For AgAu4Pd (P-6m2), the pressure giving a density of 17.6 g/cm³, within 0.1 g/cm³, was sought. The runs used PBEsol in VASP 6.6.1. Runs were available for 0, 3, 6, 9 and 12 GPa, and only for these.

The run at 3 GPa came first and yielded 16.8 g/cm³.

The result up to this point was too low, and pressure raises the density. The search accordingly moved to 6 GPa, where the value was 17.1 g/cm³.

From the last two runs, a linear estimate placed the target near 11.0 GPa. Since 12 GPa was the closest available setting, it was used, giving 17.6 g/cm³.

Since this met the target within the tolerance, the search was complete after three runs.